### Finding the share of C replaced by B that gives Ti2Ta2NbC5 (C2/m) a chosen distance to the site's neighbours

We want to find the share of C replaced by B at which Ti2Ta2NbC5 (C2/m) has a distance to the site's neighbours of 2.2400 Å, give or take 0.0006 Å. The runs use PET-OMat-S in UPET 0.3.1. Keep in mind that calculations can be run only at 0, 6.67, 10 and 20 %, so the answer has to be one of these settings.

Our starting point is 20 %, which gives 2.2484 Å. Because the first run already sat at the end of the range and came out too high, every remaining setting lies on one side of it. We therefore continued with 6.67 % and obtained 2.2401 Å. The run at 6.67 %, with 2.2401 Å, is within tolerance, so 6.67 % is the answer. In total we needed two runs.